At which biaxial strain in the (100) plane does the density of Zn4CdSe5 (I-4m2) reach 5.495 g/cm³, within 0.009 g/cm³? PBE+D3 calculations in CP2K answer this. The entries for this crystal cover -3, -2, -1 and 0 % and no other settings.

At -1 %, the starting point, the result is 5.377 g/cm³. The last result is too low. As stretching a crystal usually lowers its density, the next candidate is -2 %, whose run gives 5.436 g/cm³. A linear estimate through the last two points gives about -3.0 %, so the next run is at -3 %. It yields 5.496 g/cm³. This satisfies the tolerance. No more settings are tried.